**Finding the strain along [0001] under uniaxial stress that gives AlBAsN (R3m) a chosen minimum direct gap**

What strain along [0001] under uniaxial stress gives AlBAsN (R3m) a minimum direct gap of 0.841 eV, within 0.010 eV? PBEsol calculations in ABINIT 10.8.3 provide the answer. The choice is limited to -3, -2, -1 and 0 %, since runs are possible only there.

The first result, at -1 %, is 0.692 eV.

This is too low, and one run does not show which way to go, so a second run follows at -3 %. It gives 0.839 eV.

This is within the tolerance, so the search ends after two runs.